Goal: find among 9 crystals that contain aluminium one with a band gap of 7.0 eV within 0.2 eV. Candidates are calculated one after another using mBJ in VASP 6.6.1. Before these calculations, the geometries were relaxed with PBEsol.

The mean atomic mass is already known for every candidate:

| candidate | structure | mean atomic mass (u) |
|---|---|---|
| AlPO4 | I-4 | 20.3 |
| Al5SbAsP3 | Pm | 42.5 |
| AlGaO3 | C2/m | 28.9 |
| Al2InN3 | Immm | 35.1 |
| LiAl5O8 | Pmna | 19.3 |
| GaAl3As4 | Pm | 56.3 |
| AlGa2InSb2As2 | Pm | 84.3 |
| YSc4AlInN7 | Cm | 36.3 |
| AlIn3As4 | P-43m | 83.9 |

Earlier results for crystals that contain aluminium show a trend. Those with a higher mean atomic mass mostly have a smaller band gap. This guides the choice of the next candidate. The search starts with AlGa2InSb2As2, which gives 0.7 eV. The result is below the target. Al2InN3 has a lower mean atomic mass (35.1 u) and is tried next. It gives 3.6 eV. That is too low. Next comes a crystal with a lower mean atomic mass: LiAl5O8, at 19.3 u. It gives 6.9 eV. This crystal fits. The search is complete after three runs.